The target is an energy above the undeformed crystal of 7.4 meV/atom for TiO2 (anatase), with an accepted deviation of 0.9 meV/atom. The required biaxial strain in the plane normal to [001] is found from a series of LDA calculations in the unnamed code. Only the settings +0.6, +1.2, +1.8, +2.4 and +3 % are available for runs.

Starting at +0.6 %, the first result is 0.7 meV/atom.

The next setting is +1.2 %, since the value so far is too low and the energy rises as the crystal is deformed further. The run with +1.2 % returns 3.0 meV/atom.

The value moved toward the target without reaching it. The setting is therefore advanced further, to +1.8 %, where 6.8 meV/atom is obtained.

With this result inside the tolerance, the search is complete after three runs.